A crystal is sought among 12 crystals that contain zinc whose volume per atom lies within 0.40 Å³ of 10.29 Å³. The candidates are calculated in turn with PBE+U, run in VASP. Known mean atomic masses of the candidates:

```
candidate               mean atomic mass (u)
EuZn4Cu (Cmmm)                            80
Gd2Zn6Si3 (P-62m)                         72
Nb2ZnCo2O8 (C2/c)                         38
Ti2Zn2Cr2O9 (P-3c1)                       32
VZnTl2F7 (Ima2)                           60
MgZn8FeO10 (P1)                           38
Gd2ZnP3 (Pnma)                            79
Eu5Zn2Re3 (I2_13)                        145
Zn3FeCo3O8 (C2/m)                         37
Eu2Zn5Ni5 (Pmmm)                          77
Rb2Zn4Fe2O7 (P4_2/mnm)                    44
Mn8ZnCo3O16 (P-4m2)                       33
```

The choice is guided by a trend seen in earlier results for crystals that contain zinc: where the mean atomic mass is higher, the volume per atom is mostly larger. The search begins with Gd2Zn6Si3, and the result is 17.83 Å³. A candidate with a lower mean atomic mass should bring the value down. The next one is Ti2Zn2Cr2O9, whose mean atomic mass is 32 u, and it gives 10.54 Å³. This matches the target of 10.29 Å³ within the tolerance. The crystal sought has been found.